**Biaxial strain in the (11-20) plane as a control parameter for the mean nearest-neighbour distance of WMo6C7 (P-6m2)**

The target is a mean nearest-neighbour distance of 2.169 Å for WMo6C7 (P-6m2), within 0.002 Å. The corresponding biaxial strain in the (11-20) plane is located by a sequence of r2SCAN calculations in VASP. The available runs are restricted to -1.6, -0.8, 0, +0.8 and +1.6 %, and no intermediate settings can be computed.

A first calculation at +1.6 % gives 2.210 Å. The current value is too high. It is known that stretching a crystal usually moves its atoms apart. The search therefore moves to 0 %, which yields 2.196 Å.

The change was in the right direction but insufficient, so the next run is made further on, at -0.8 %. It yields 2.183 Å. Linear estimation from the last two results places the target near -1.66 %. The closest setting available is -1.6 %, where the value is 2.169 Å. With this result inside the tolerance, the search ends.